### Finding the biaxial strain in the (110) plane that gives PbTe (rock salt) a chosen mean nearest-neighbour distance

This section looks for the biaxial strain in the (110) plane that gives PbTe (rock salt) a mean nearest-neighbour distance of 3.267 Å, allowing a tolerance of 0.002 Å. The calculations were carried out with MACE-MPA-0 in MACE. For this part of the report, the only settings that could be modelled were -1.5, -1, -0.5 and 0 %.

A first run was made at 0 %, and the result is 3.283 Å. It is known that stretching a crystal usually moves its atoms apart. As the result up to this point was too high, this pointed towards -0.5 %, which gave 3.266 Å. As this falls within the tolerance, no further runs were needed.